# Matching a target density in FeNiB2 (Pmn2_1) through the biaxial strain in the (001) plane

Here the goal is a density of 7.600 g/cm³ for FeNiB2 (Pmn2_1), within 0.020 g/cm³, and the setting to vary is biaxial strain in the (001) plane. All runs use LDA in VASP. The available runs are at -2, -1, 0, +1 and +2 %, and computing at any other setting was not possible.

At +1 %, the first calculation comes out at 7.423 g/cm³. So far the result is too low, and stretching a crystal usually lowers its density. That points to −1 %, and running it gave 7.598 g/cm³. With 7.598 g/cm³, the run at −1 % meets the target, and the search ends after two runs.